**A target shear modulus among crystals that contain gallium**

The question: which of 8 crystals that contain gallium has a shear modulus of 41 GPa, within 2 GPa? The shear modulus is calculated with PBE+rVV10L in VASP, one candidate at a time. For each candidate, earlier calculations provide the mean nearest-neighbour distance. These values are collected below.

| candidate | structure | mean nearest-neighbour distance (Å) |
|---|---|---|
| Sc3GaSi | Pm-3m | 2.6813 |
| GaN | zinc blende | 1.9636 |
| GaAs | zinc blende | 2.4780 |
| Sc3GaC | Pm-3m | 2.4197 |
| GaSb | zinc blende | 2.6770 |
| Ga2AsP | P-4m2 | 2.4100 |
| GaP | zinc blende | 2.3744 |
| Sc3GaGe | Pm-3m | 2.7063 |

The trend holds within crystals that contain gallium. Earlier results link a larger mean nearest-neighbour distance to a lower shear modulus in most cases. So the mean nearest-neighbour distance guides the choice.

1. The search begins with GaP, which gives 51 GPa.
2. We are above the target. We pick a crystal with a larger mean nearest-neighbour distance. That is Sc3GaC, with 2.4197 Å, and it gives 88 GPa.
3. The result for Sc3GaC moved away from the target, against the rule of thumb. So the mean nearest-neighbour distance is not all that counts. The search continues. We are above the target. We pick a crystal with a larger mean nearest-neighbour distance. That is Sc3GaGe, with 2.7063 Å, and it gives 38 GPa.
4. Drawing a straight line through the last two results gives about 2.6891 Å for the mean nearest-neighbour distance. Of those left, Sc3GaSi (2.6813 Å) is nearest: 40 GPa.

That crystal meets the target of 41 GPa. The search ends after four runs.